# Search over pressure for a given net spin moment per atom of InCo4Bi (P-6m2)

This part of the data set records a search for the pressure that brings the net spin moment per atom of InCo4Bi (P-6m2) to 0.403 μB, to within 0.008 μB, using calculations with vdW-DF-cx in VASP. The geometries come from an earlier relaxation with PBEsol and were kept as they were for the present calculations. The settings available for runs are 0, 3, 6 and 12 GPa, and each run uses exactly one of them.

The initial run is made at 3 GPa and gives 0.494 μB. The result is too high, but one run cannot show which way the setting should change, so the next calculation is done at 12 GPa. It gives 0.403 μB. The result falls within the tolerance around the target 0.403 μB, which ended the search after two runs.